We sought the biaxial strain in the (001) plane at which the minimum optical phonon frequency of Li6BrClO2 (P4/mmm) reaches 114.8 cm⁻¹, within 0.7 cm⁻¹, using PBEsol calculations in Quantum ESPRESSO. Within this study, runs can be made at -2, -1, 0, +1 and +2 % and at no other setting.

At 0 %, the initial calculation yields 111.9 cm⁻¹. To establish a direction after this too-low value, we calculated at −2 %, obtaining 118.0 cm⁻¹. A straight line through the last two runs reaches the target at about −1.0 %. The nearest available setting, −1 %, gives 114.8 cm⁻¹. The result agrees with the target of 114.8 cm⁻¹ within the tolerance, so the search stopped here.